### Setting the biaxial strain in the (001) plane to reach a chosen density in YNiSb (half-Heusler)

At which biaxial strain in the (001) plane does the density of YNiSb (half-Heusler) come to 7.38 g/cm³? We accept results within 0.03 g/cm³. The calculations use PET-MAD-S 1.6+D3(BJ) in UPET 0.3.1. Only the following settings are possible for the runs: -3.6, -2.4, -1.2 and 0 %.

The first result, at 0 %, is 7.19 g/cm³.

The result was too low, so the setting had to change. From physics, stretching a crystal usually lowers its density. This points to -2.4 %, which gave 7.46 g/cm³.

We draw a straight line through the last two results. It meets the target at about -1.7 %. So we run at -1.2 %, the closest available setting, and get 7.32 g/cm³.

-2.4 % and -1.2 % are neighbouring settings. Their results enclose the target of 7.38 g/cm³. Still, both miss the tolerance. The nearer result is for -1.2 %, at 7.32 g/cm³. A straight line between them meets the target at about -1.7 %.